At which share of Si replaced by Ga does the lattice parameter c of CaAl2Si2 (P-3m1) reach 7.232 Å, within 0.005 Å? We answer this with SevenNet-l3i5 calculations in SevenNet 0.13.0. Keep in mind that runs can be done at 0, 8.33, 16.67 and 25 % and nowhere in between.

The search begins at 16.67 %, which gives 7.170 Å. The value is too low. With only one run we cannot yet tell which direction raises it, so a second run follows at 8.33 %: 7.146 Å. Wrong direction. Going to the other side, at 25 %, gives 7.230 Å. That is close enough to 7.232 Å, so we stop.